# Adjustment of thickness of a film with (100) faces toward a set work function for ZrSi (Pnma)

The target was a work function of 2.92 eV for ZrSi (Pnma), within 0.02 eV, reached by varying the thickness of a film with (100) faces. The calculations used r2SCAN in the unnamed plane-wave code. Runs were possible only at 3.5, 6.9, 10.4 and 13.9 Å.

The first run, at 13.9 Å, gave 2.55 eV. Run 1, at the end of the range, fell short of the target. The search therefore continued on the one remaining side with 10.4 Å, which gave 2.58 eV. The direction was right, the step too small. The next run, at 6.9 Å, gave 2.62 eV. The last step went the right way but not far enough, so the next run was at 3.5 Å. It gave 2.93 eV. The tolerance was met at this point, and the search for 2.92 eV was complete.

For reference, each run is listed below in order of execution.

\begin{tabular}{lr}
\hline
thickness (Å) & work function (eV) \\
\hline
13.9 & 2.55 \\
10.4 & 2.58 \\
6.9 & 2.62 \\
3.5 & 2.93 \\
\hline
\end{tabular}